This search looks for the pressure giving Al3B5As8 (Pm) a density of 4.667 g/cm³, with a tolerance of 0.030 g/cm³. Each run is a rev-vdW-DF2 calculation in Quantum ESPRESSO 7.5. We can run at 0, 2, 4 and 6 GPa and at no other settings.

First run at 0 GPa: 4.444 g/cm³.

2 GPa was chosen next because pressure raises the density and the last value was too low. It comes out at 4.591 g/cm³.

That step helped but fell short, and the next run goes on to 4 GPa. Result: 4.728 g/cm³.

Search ends without a match. The target of 4.667 g/cm³ falls between the results for 2 GPa and 4 GPa, adjacent settings, and both miss by more than the tolerance. Best available: 4 GPa, giving 4.728 g/cm³. Linear interpolation puts the target at roughly 3.1 GPa.